At which biaxial strain in the (0001) plane does the density of Cd4SeS3 (P3m1) reach 4.829 g/cm³, within 0.006 g/cm³? Runs with PET-OMat-S in UPET answer this. Only the settings -1.5, -1, -0.5 and 0 % are available for calculation, and no values in between can be run.

Starting at −0.5 %, the result is 4.817 g/cm³. It is known that stretching a crystal usually lowers its density. Because the current value is too low, the next run used −1 % and obtained 4.846 g/cm³. The search ends without a match. The target of 4.829 g/cm³ lies between the results for −1 % and −0.5 %, which are adjacent settings, yet both miss the tolerance. Of the two, −0.5 % comes closest with 4.817 g/cm³. Linear interpolation puts the target near −0.71 %.